# Searching crystals of four elements for a given mean nearest-neighbour distance

This page records a search among 9 crystals of four elements for a mean nearest-neighbour distance of 2.66 Å (tolerance 0.04 Å). Each candidate was calculated individually with PW91 as implemented in SIESTA.

The table below lists the mean atomic mass of each candidate, which is already known.

| candidate | structure | mean atomic mass (u) |
|---|---|---|
| Sr6AlGaN6 | P-6 | 50.46 |
| LiMnPO4 | I-4 | 22.41 |
| GeBiSbTe4 | I-4m2 | 130.54 |
| ScAl2BN4 | Pm | 20.72 |
| HfNb2Mo2C5 | Imm2 | 61.63 |
| MnNiPdPt | Pmmm | 103.78 |
| KLaTi2O6 | Amm2 | 36.97 |
| Sr3LiSbO6 | R-3c | 44.32 |
| TiAlWC | P6_3mc | 67.67 |

Earlier results for crystals of four elements show that those with a higher mean atomic mass mostly have a larger mean nearest-neighbour distance. This tendency guides the choice of the next candidate.

The value obtained for HfNb2Mo2C5, the starting candidate, is 2.22 Å. The value lies below the target. GeBiSbTe4, whose mean atomic mass is higher at 130.54 u, is therefore calculated next and gives 3.07 Å. The last two results define a straight line. It reaches the target at a mean atomic mass of about 97.30 u. Among those left, MnNiPdPt is closest, at 103.78 u, and gives 2.68 Å. This is the crystal that was looked for, and the search concludes after three runs.